Which of 10 crystals of space group Amm2 has a band gap of 3.296 eV, within 0.100 eV? To find out, we calculate the band gap with HSE06 in PySCF, one candidate at a time. Keep in mind that a different method, PBE, was used to relax the crystal structures before these calculations were done. The mean atomic mass is already known for every candidate and is listed in the table below.

| candidate | mean atomic mass (u) |
|---|---|
| PbTiO3 | 60.61 |
| Al4SbAs2P | 51.31 |
| Al4Sb3As | 68.52 |
| CaTiO3 | 27.19 |
| Al2Ga2SbAs2P | 62.00 |
| Al4As3P | 45.46 |
| Cd4SeS3 | 78.10 |
| SrTiO3 | 36.70 |
| BaTiO3 | 46.64 |
| In4AsP3 | 78.39 |

To choose among the candidates, we relied on a trend seen in earlier results for crystals of space group Amm2: a higher mean atomic mass mostly goes with a smaller band gap.

The first candidate is Al4Sb3As, and its band gap comes out as 1.024 eV.

The result is below the target. Following the rule of thumb, we turn to a lower mean atomic mass and try SrTiO3 (36.70 u), which gives 3.365 eV.

So this is the crystal that was sought, and the search ends at this point.